# The share of Ca replaced by Pb at which CaF2 (fluorite) reaches a target density

To find the share of Ca replaced by Pb for which the density of CaF2 (fluorite) is 7.34 g/cm³ (within 0.20 g/cm³), I ran a series of PBEsol calculations in VASP 6.6.1. Only 0, 25, 50, 75 and 100 % can be used as settings.

Starting at 100 %, I obtain 7.96 g/cm³. First run: an extreme setting, and the value is too high. There is nothing further out in that direction, so the search moves the other way. 50 % gives 5.90 g/cm³. A straight line through the last two runs reaches the target at about 85 %. The nearest available setting is 75 %, which gives 7.00 g/cm³. The neighbouring settings 75 % and 100 % give results on either side of the target of 7.34 g/cm³, and no setting between them is available. Neither result lies within the tolerance. The closest is 75 %, with 7.00 g/cm³, and a straight line through both results meets the target near 84 %.